I am looking for a crystal among 8 crystals that contain magnesium whose effective electron mass is 0.63 mₑ, give or take 0.02 mₑ. Each candidate is calculated separately with PBE+D3 in SIESTA. Structural relaxation was done separately, with PBE, before the calculations reported here. The table below lists the band gap of each candidate from earlier calculations.

```
candidate           band gap (eV)
Mg3B2S6 (Pnnm)                1.7
Mg3Zn3Cd2O8 (P3m1)            0.7
Mg4CdO5 (Immm)                2.2
Mg3B2Se6 (Pnnm)               1.4
Mg2SiSnN4 (I-4)               2.1
MgZn2CdTe4 (Pm)               1.3
MgZn5O6 (Cm)                  1.3
MgZn2CdO4 (R3m)               0.6
```

For crystals that contain magnesium, earlier results link a larger band gap to a larger effective electron mass in most cases. That guided which candidate I took. The first calculation, for Mg3Zn3Cd2O8, gives an effective electron mass of 0.19 mₑ. The value lies below the target, which points to a larger band gap. The next candidate is Mg3B2S6, with 1.7 eV, and it yields 0.70 mₑ. Since the result is above the target, I picked a crystal with a smaller band gap: Mg3B2Se6, at 1.4 eV. It gives 0.63 mₑ. That matches the target of 0.63 mₑ, and the search ends after three runs.